Searching crystals that contain gallium for a chosen minimum optical phonon frequency

Among 11 crystals that contain gallium, we search for one whose minimum optical phonon frequency equals 109.7 cm⁻¹ to within 7.0 cm⁻¹. Each candidate is calculated in turn with PBEsol in VASP. For each candidate, the table below lists the bulk modulus obtained in earlier calculations.

```
candidate          bulk modulus (GPa)
AlGaCu2O4 (Pnnm)                  175
Ga3InSb4 (P3m1)                    48
Ga3In2Sb5 (I-4m2)                  47
NbGaFe2 (Heusler)                 237
GaIn3H12 (R-3m)                    27
Al2GaN3 (I-4m2)                   198
Al2GaSb2P (P3m1)                   61
Ga2BiAs (P3m1)                     51
GaCuSeS (Pmm2)                     78
Ga3AlAs4 (P-4m2)                   70
Al2GaBSb4 (Pmm2)                   61
```

Within crystals that contain gallium, earlier results link a higher bulk modulus to a higher minimum optical phonon frequency in most cases, which offers a guide for the search.

We begin with Ga2BiAs, for which the calculation gives 30.8 cm⁻¹. Since the value is too low, we move to a crystal with a higher bulk modulus, namely AlGaCu2O4 at 175 GPa. Its result is 61.9 cm⁻¹. Being below the target, this result leads us to NbGaFe2, which has a higher bulk modulus of 237 GPa. The calculation returns 219.4 cm⁻¹. The last two results, joined by a straight line, point to a bulk modulus of about 194 GPa. We take Al2GaN3, whose bulk modulus of 198 GPa is closest, and obtain 210.6 cm⁻¹. After four runs, the search closes without finding the crystal it was looking for. Judging from the results and the guiding rule, that crystal should have a bulk modulus somewhere between 175 GPa and 198 GPa, yet no remaining candidate lies in this interval. The nearest value obtained was 61.9 cm⁻¹, for AlGaCu2O4.